**Which biaxial strain in the (001) plane gives the target in-plane stress in ZnSe (zinc blende)**

Which biaxial strain in the (001) plane gives ZnSe (zinc blende) an in-plane stress of -0.727 GPa, within 0.200 GPa? This is found by calculation, with PBEsol in GPAW 26.7.0. The choice is restricted to -2, -1, +1 and +2 %.

A first run is made at +1 %. It gives 0.765 GPa. -1 % is tried next because the value so far is too high and more stretching needs more tensile stress. The result is -0.817 GPa. This is close enough, and the search ends.